### Screening crystals of space group I2_12_12_1 for a target lattice parameter a

Task: among 11 crystals of space group I2_12_12_1, find one with a lattice parameter a of 5.96 Å ± 0.03 Å. Each candidate is calculated separately with HSE06 in VASP.

The mean atomic mass of each candidate is already known:

\begin{tabular}{lr}
\hline
candidate & mean atomic mass (u) \\
\hline
CdSiSbAs & 84.3 \\
MgSnAsP & 62.2 \\
InAgTeSe & 107.3 \\
ZnSiSbP & 61.5 \\
CuBSeS & 46.3 \\
ZnGeSbP & 72.7 \\
SnSeS & 76.6 \\
MgSnBiP & 95.7 \\
MgZnC2N4 & 21.2 \\
AlCuSeS & 50.4 \\
MgSnSbP & 73.9 \\
\hline
\end{tabular}

In earlier results for crystals of space group I2_12_12_1, mean atomic masses and lattice parameters a mostly rise together: a higher mean atomic mass, a larger lattice parameter a. The selection follows this trend.

1. Starting with MgSnSbP, the lattice parameter a comes out at 6.11 Å.
2. The value exceeds the target, so the next candidate has a lower mean atomic mass. MgSnAsP, at 62.2 u, gives 5.95 Å.

It meets the target 5.96 Å, and the search ends with this crystal.